## Identifying, among crystals of space group P3m1, a crystal with the required maximum zone-centre phonon frequency without LO shift

The question is which of 15 crystals of space group P3m1 has a maximum zone-centre phonon frequency without LO shift of 372.4 cm⁻¹, to within 10.0 cm⁻¹. The maximum zone-centre phonon frequency without LO shift is calculated for one candidate at a time with VASP 6.6.1 at the LDA level. From earlier work, the bulk modulus is available for each of the candidates, and is collected in the following table.

```
candidate  bulk modulus (GPa)
GaBSbP                   96.6
Al2SbAs                  63.6
Ga2CS                   100.5
Al3As2P                  79.8
AlGa2N3                 205.4
Mg2ZnCdO4               135.5
Mg2AsI                   27.6
Mg3ZnSe4                 55.1
Al2PN                   121.7
ScAlInN3                226.7
ScInN2                  147.8
SiGe                     84.7
ZnCdO2                  129.8
Cd2TeSe                  51.0
Mg3Te2Se                 41.8
```

In earlier results for crystals of space group P3m1, the bulk moduli and maximum zone-centre phonon frequencies without LO shift have mostly risen together, a higher bulk modulus usually meaning a higher maximum zone-centre phonon frequency without LO shift. The selection follows this pattern.

The calculation for ZnCdO2, the first candidate, yields 563.2 cm⁻¹. This is too high, so a crystal with a lower bulk modulus is taken next: Al2SbAs, whose bulk modulus is 63.6 GPa. It gives 366.2 cm⁻¹. As the value lies within the tolerance of the target, this crystal is the one sought, found after two runs.